Using PBE in Quantum ESPRESSO 7.5, we calculate the Drude plasma energy of one candidate after another from 9 crystals of the CsCl type until one comes within 0.100 eV of 8.280 eV. Earlier calculations give the Fermi velocity for every candidate, as set out in the following table.

```
candidate  mean Fermi velocity (×10⁵ m/s)
YHg                                   3.6
YZn                                   3.0
MgPd                                  7.9
ScCu                                  4.8
VFe                                   3.0
MgNi                                  4.7
InMo                                  5.0
NbMo                                  8.3
SrCd                                  5.6
```

Since earlier results for crystals of the CsCl type show the Drude plasma energy mostly to be higher when the Fermi velocity is higher, the candidates are chosen with this in mind.

1. We start with YZn. Its Drude plasma energy is 4.158 eV.
2. The result is below the target. We therefore move to a higher Fermi velocity and take NbMo (8.3 ×10⁵ m/s), which gives 8.242 eV.

This crystal is therefore the one we were looking for, and no further candidates need checking.